A series of PET-OMat-S calculations in UPET was undertaken to establish the biaxial strain in the (0001) plane at which the density of GaAlN2 (P3m1) lies within 0.007 g/cm³ of 4.589 g/cm³. It should be noted that results can be obtained only at -1, -0.5, 0, +0.5 and +1 %.

The initial run was made at 0 % and produced 4.629 g/cm³. It is established that stretching a crystal usually lowers its density. Given that the value so far is too high, the next setting to examine is +1 %, and its result is 4.558 g/cm³. A straight line through the last two runs reaches the target at about +0.56 %. The nearest available setting is +0.5 %, which gave 4.593 g/cm³. This lies within the tolerance of the target, and the search is concluded after three runs.